Calculations with r2SCAN in GPAW determine the strain along [0001] under uniaxial stress at which the Fermi velocity of VWCN (R3m) comes to 4.73 ×10⁵ m/s, within 0.01 ×10⁵ m/s. The choice of setting is restricted to -2, -1, 0, +1 and +2 %.

First run: 0 %, with 4.66 ×10⁵ m/s. Too low. One run gives no direction, so a second is made at -2 %: 4.51 ×10⁵ m/s. The last two runs, joined by a straight line, reach the target at about +0.9 %. The run at +1 %, the nearest setting, yields 4.73 ×10⁵ m/s. The target 4.73 ×10⁵ m/s is met within the tolerance, which ends the search after three runs.

The table lists every run above in the order in which it was made.

```
strain (%)  mean Fermi velocity (×10⁵ m/s)
0                                     4.66
-2                                    4.51
1                                     4.73
```